My aim was to find a crystal among 13 crystals that contain zinc with a shear modulus of 42.4 GPa, allowing a deviation of 1.0 GPa. Each candidate was calculated separately with MACE-MPA-0+D3(BJ) in MACE 0.3.16.

The table below lists the formation energy of each candidate, taken from earlier calculations.

```
candidate,formation energy (eV/atom)
ZnCS3 (R-3c),-0.0958
ZnCdH4O4 (P2/m),-1.2649
ZnBe3TeSe2S (Cm),-0.6434
Zn3In3AsP2Te3 (Cm),-0.2844
Mg2Zn4Te3Se3 (P3m1),-0.6637
MgZn4Cd3O8 (P3m1),-1.5424
ZnSnO3 (P2/c),-1.6224
Zn3Al2GaTl3O12 (Cm),-1.7569
Hf2Zn2GeO8 (C2/m),-2.5095
Sc2ZnO4 (spinel),-3.1161
MgZnO2 (Pmn2_1),-2.2133
MgZnCd2O4 (P3m1),-1.6331
Zn5CdTeSeS4 (Cm),-0.7075
```

I chose the next candidate based on earlier results for crystals that contain zinc, where a higher formation energy usually comes with a lower shear modulus.

My first calculation was for Mg2Zn4Te3Se3, with a result of 17.1 GPa. Because the result was too low, I looked for a lower formation energy and chose MgZnO2 at −2.2133 eV/atom. I got 42.9 GPa. I took this crystal as the answer, having made two runs.